This search looks for the biaxial strain in the (001) plane that brings the Drude plasma energy of NbC (rock salt) to 7.525 eV within 0.010 eV, using the unnamed plane-wave code with r2SCAN. Calculations are possible at -1.6, -0.8, 0, +0.8 and +1.6 %, and at no other settings.

Our first setting is +0.8 %, which gives 7.591 eV. Too high so far. A second run at +1.6 % will show which direction to take, and it gives 7.526 eV. The result falls within the tolerance, which completes the search.